We searched 11 crystals of space group R3m that contain sulfur for a volume per atom of 23.242 Å³ within 0.300 Å³, calculating one candidate at a time with PBE in Quantum ESPRESSO.

Each candidate with its known mean atomic mass:

| candidate | mean atomic mass (u) |
|---|---|
| Zn2Pb3Se2S3 | 101 |
| ZnCd2HgSe2S2 | 89 |
| Cd2Pb3Se2S3 | 110 |
| Zn2SeS | 60 |
| Cd5Te4S | 110 |
| Zn5TeSe2S2 | 68 |
| MgZn4Se4S | 63 |
| Hg2Pb3Se2S3 | 128 |
| Pb7Se3S4 | 130 |
| Cd5Te2S3 | 91 |
| Cd5SeS4 | 77 |

Following earlier results for crystals of space group R3m that contain sulfur, in which a higher mean atomic mass mostly came with a larger volume per atom, the choice is made accordingly.

The first candidate is Cd5Te4S, with a volume per atom of 34.251 Å³.

Too high. Next is Zn2SeS, with the lower mean atomic mass of 60 u, giving 21.803 Å³.

A straight line through the last two results puts the target at a mean atomic mass of about 66 u. Closest among those left is Zn5TeSe2S2 (68 u), which gives 23.254 Å³.

This lies close enough to the target of 23.242 Å³, which makes this crystal the answer.